**Finding the strain along [110] under uniaxial stress that gives Al2CoCu (P4/mmm) a prescribed volume per atom**

For Al2CoCu (P4/mmm), the volume per atom depends on the strain along [110] under uniaxial stress. The aim is to find the setting that gives 11.636 Å³ within a tolerance of 0.005 Å³, and LDA calculations in SIESTA are used for this. Calculations can be carried out at the following settings only: 0, +0.8, +1.6 and +2.4 %.

First, the calculation is carried out at +2.4 %. The result is 11.730 Å³.

It is known that stretching a crystal usually gives it more volume. With the current value too high, the setting is therefore moved to +1.6 %, and 11.687 Å³ is obtained.

The linear estimate from the last two runs is about +0.65 %. Since +0.8 % is the nearest available setting, it is chosen, and it gives 11.662 Å³.

A straight-line estimate from the last two runs gives approximately −0.03 %. The nearest possible setting, 0 %, is taken, and a value of 11.633 Å³ results.

The target of 11.636 Å³ is thus met within the tolerance, and the search is complete after four runs.